The task was to find the biaxial strain in the (001) plane at which the mean nearest-neighbour distance of Cu3Au (Cu3Au type) reached 2.610 Å, within 0.001 Å. This was determined with PBEsol calculations in the unnamed plane-wave code. The calculations could be set up at 0, +1.2, +2.4 and +3.6 % and at no other settings.

Run one was done at 0 % and gave 2.626 Å.
Since the first run was already at the limit of the range and gave too high a value, the remaining settings all lay in one direction. +1.2 % was selected next. Result: 2.619 Å.
The last two runs, joined by a straight line, indicated about +2.7 %. At +2.4 %, the closest available, the result was 2.615 Å.
By linear estimate from the two latest runs, the target lay near +3.9 %. The next run used +3.6 % and gave 2.610 Å.
This satisfied the target value, 2.610 Å, within the tolerance. The search was stopped after four runs.